Tuning the mean nearest-neighbour distance of TaN (NiAs type): a search over biaxial strain in the (0001) plane

Runs with PBEsol in VASP 6.6.1 are used to determine the biaxial strain in the (0001) plane at which TaN (NiAs type) has a mean nearest-neighbour distance of 2.2088 Å, within 0.0020 Å. The settings open to calculation are limited to -4.5, -3, -1.5 and 0 %.

At 0 %, the first calculation gives 2.2222 Å. At this stage the result is too high. It is known that stretching a crystal usually moves its atoms apart, so the search moved to −1.5 %, which gave 2.2092 Å. As this is within the tolerance around the target, the search ends.